The Young's modulus of crystals of space group Pm: a search for a set value

We search among 12 crystals of space group Pm for one with a Young's modulus of 254.81 GPa. A difference of 8.00 GPa is allowed. Each candidate is calculated in turn with MACE-MPA-0 in MACE.

We already have the volume per atom for all candidates from earlier calculations. They are listed below.

```
candidate      volume per atom (Å³)
Ga2B2Sb3As                     22.3
CoPtSi                         13.0
AlGa7Sb2As6                    25.2
CoAg2Sn                        17.4
ZrHfTi2Mo2N6                   10.7
Al3Ga2InSb6                    30.8
TiTa2NbV2C4                    11.9
Hf2TiCo3SiGe2                  14.5
Sc4GaIn3N8                     11.9
ZrNbSi2                        16.5
Al2GaSbN4                      13.0
ZnSnS2                         24.2
```

Earlier results hold a useful hint for crystals of space group Pm. Those with a larger volume per atom tend to have a lower Young's modulus. So the volume per atom guides the search.

The search begins with CoAg2Sn, which gives 57.42 GPa. Too low. We need a smaller volume per atom, so we take ZrHfTi2Mo2N6 (10.7 Å³). It gives 261.36 GPa. With this crystal the search is complete.